Locating the pressure at which Mn (fcc) reaches a target volume per atom

Calculations with PET-OMAD-S in UPET 0.3.1 determine at which pressure the volume per atom of Mn (fcc) comes to 10.318 Å³ within 0.020 Å³. The available settings are limited to 0, 2, 4, 6 and 8 GPa.

The first run, at 0 GPa, gives 10.366 Å³. We know that pressure lowers the volume per atom. As the present value is too high, the search continues with 4 GPa and obtains 10.213 Å³. A linear estimate from the last two runs places the target near 1.3 GPa. We run the closest available setting, 2 GPa, and obtain 10.289 Å³. Between 0 GPa and 2 GPa, two adjacent settings, the result passes the target of 10.318 Å³, but neither run lands within the tolerance. We report 2 GPa as the closest, with 10.289 Å³. Linear interpolation places the target at about 1.2 GPa.